## Pressure as a control parameter for the density of TaVS5 (Pmm2)

For TaVS5 (Pmm2), the pressure is varied until the density comes within 0.020 g/cm³ of 4.817 g/cm³, with each setting calculated in VASP at the LDA level. The available settings are limited to 0, 3, 6 and 9 GPa, and no runs are possible at other values.

The initial setting is 9 GPa, for which the calculation gives 5.052 g/cm³. So far the result is too high. It is known that pressure raises the density. The search is therefore moved to 3 GPa, and 4.821 g/cm³ is obtained. The target is thereby met within the tolerance, so no further runs are made.